**Finding a crystal with a given longitudinal speed of sound among crystals that contain lead**

One candidate at a time, the longitudinal speed of sound is calculated with PET-OMat-S in UPET until one of 11 crystals that contain lead gives 2.539 km/s within 0.050 km/s. Mean nearest-neighbour distance of each candidate, from earlier calculations:

| candidate | structure | mean nearest-neighbour distance (Å) |
|---|---|---|
| CdPbAsP | Cc | 2.6332 |
| PbBi | rock salt | 3.2558 |
| Ge3Pb | P-4m2 | 2.6018 |
| TiSnPbC | P3m1 | 2.2808 |
| SnPbTe2 | P4/mmm | 3.2485 |
| Ge3Pb | P-6m2 | 2.5583 |
| Ru4SiPb3 | R3 | 2.5262 |
| PdPb | NiAs type | 2.8602 |
| ThNiPb | P-62m | 2.8897 |
| Rh4PbAs | R-3m | 2.4860 |
| Si5Pb | P-1 | 2.4064 |

For crystals that contain lead, mean nearest-neighbour distance and longitudinal speed of sound have mostly moved in opposite directions in earlier results: a larger mean nearest-neighbour distance, a lower longitudinal speed of sound. Candidates are picked accordingly.

1. First candidate: CdPbAsP, with a longitudinal speed of sound of 3.435 km/s.
2. Since the value is above the target, ThNiPb follows, with its larger mean nearest-neighbour distance of 2.8897 Å. It gives 3.314 km/s.
3. A larger mean nearest-neighbour distance should lower the result. Candidate SnPbTe2 (3.2485 Å) gives 3.006 km/s.
4. The result is too high. The next candidate is PbBi, with a larger mean nearest-neighbour distance of 3.2558 Å. It gives 2.510 km/s.

That matches the target within tolerance. The search ends with this crystal.